This section asks which biaxial strain in the (001) plane gives Mg2Zn3CdO6 (Pmmm) a band gap of 1.50 eV, within 0.01 eV, and answers it with r2SCAN calculations in GPAW. Calculations can be done at -1.6, -0.8, 0, +0.8 and +1.6 % and at no other setting.

At −0.8 %, the first run gives 1.58 eV. The value is too high. Since a single run does not show the direction, a second one follows at +0.8 % and gives 1.50 eV. With this value the target of 1.50 eV is met, and no further run is needed.